The aim of this search is to find which of 13 films that contain zinc has a work function of 3.1 eV, within 0.1 eV. The work function is calculated with PBE in VASP for one candidate at a time.

For each candidate, the mean nearest-neighbour distance is already known from earlier calculations. These values are listed below.

\begin{tabular}{lrrr}
\hline
candidate & crystal structure & film & mean nearest-neighbour distance (Å) \\
\hline
ZnFeNi2(110) & – & 8 Å, Fe at the surface & 2.469 \\
ZnPtSn2(10-10) & P-3m1 & 15.2 Å & 2.676 \\
Zn2Al5(001) & C2/m & 8.3 Å & 2.727 \\
ZnNi(110) & P4/mmm & 9.6 Å & 2.492 \\
Ti2Zn(110) & I4/mmm & 10.6 Å & 2.723 \\
MgZn2CdO4(010) & Amm2 & 8.0 Å & 1.863 \\
ZnPt(110) & P4/mmm & 10.2 Å & 2.666 \\
NbZn3(111) & – & 9 Å, Zn at the surface & 2.627 \\
ZnBe3O4(010) & Amm2 & 10.2 Å & 1.627 \\
ZnIr2Si2(0001) & P-3m1 & 11.0 Å & 2.433 \\
ZnAuPd2(101) & – & 9 Å, Au at the surface & 2.614 \\
LaZnNi(10-10) & P-62m & 6.3 Å & 2.688 \\
La3ZnAl2Ga3(100) & – & 13 Å, Zn at the surface & 2.849 \\
\hline
\end{tabular}

Earlier results for films that contain zinc indicate that a larger mean nearest-neighbour distance mostly goes together with a smaller work function. The choice of candidates was based on this. The search begins with MgZn2CdO4(010), for which the calculation gives 5.0 eV. As this is above the target, the next candidate is La3ZnAl2Ga3(100), whose mean nearest-neighbour distance of 2.849 Å is larger. Its calculation yields 3.1 eV. The result agrees with the target of 3.1 eV within the tolerance, and the search among the crystals ends here.